Finding the biaxial strain in the (001) plane at which Ti2N2O (Cc) reaches a wanted density

At which biaxial strain in the (001) plane does the density of Ti2N2O (Cc) reach 4.532 g/cm³, within 0.010 g/cm³? We answer this with PET-OMat-S calculations in UPET. Runs can be performed at -3.6, -2.4, -1.2 and 0 %, but not at any intermediate setting.

Our first run is at −2.4 % and gives 4.503 g/cm³. So far the value is too low. We know that stretching a crystal usually lowers its density, so the search continues with −3.6 % and obtains 4.569 g/cm³. The search ends without a match. Results for −3.6 % and −2.4 %, two adjacent settings, enclose 4.532 g/cm³ but both miss the tolerance. We report −2.4 %, at 4.503 g/cm³, as the closest, and estimate from a straight line that the target would be reached at about −2.9 %.